Among 9 point defects in crystals that contain oxygen, I looked for one with a change in volume per atom of 1.403 % within 0.300 %, calculating the change in volume per atom with HSE06 in the unnamed plane-wave code for one candidate at a time.

Table 1 lists the distance to the site's neighbours of each candidate, taken from earlier calculations.

| candidate | crystal structure | defect | mean distance to neighbours (Å) |
|---|---|---|---|
| Ta2O5 | C2/c | Bi-doped, cell of 28 atoms | 2.072 |
| BaTiO3 | R3m | H-doped, cell of 35 atoms | 2.184 |
| ScZn3AlO6 | R3m | Ga-doped, cell of 44 atoms | 1.884 |
| CuScO2 | P6_3/mmc | S-doped, cell of 32 atoms | 2.110 |
| ZnGaNO | Pca2_1 | P-doped, cell of 32 atoms | 2.237 |
| Li7TaO6 | R3 | Zn-doped, cell of 28 atoms | 2.158 |
| Li2O | Pnma | Cd-doped, cell of 48 atoms | 2.335 |
| VO2 | Pnma | Cr-doped, cell of 24 atoms | 1.967 |
| IrO2 | P4_2/mnm | P-doped, cell of 24 atoms | 1.753 |

Within point defects in crystals that contain oxygen, earlier calculations show that the change in volume per atom mostly rises together with the distance to the site's neighbours, such that a larger distance to the site's neighbours means a larger change in volume per atom. The search followed this trend. The search opened with P-doped ZnGaNO, which yielded 3.980 %. This is too high, so I turned to a crystal with a smaller distance to the site's neighbours: S-doped CuScO2, whose distance to the site's neighbours is 2.110 Å. It gave 1.893 %. Drawing a straight line through the two most recent points, I expect the target at a distance to the site's neighbours of roughly 2.080 Å. I therefore calculated Bi-doped Ta2O5, whose distance to the site's neighbours of 2.072 Å is the closest left, and obtained 1.326 %. The crystal thus meets the criterion, and the search was complete after three runs.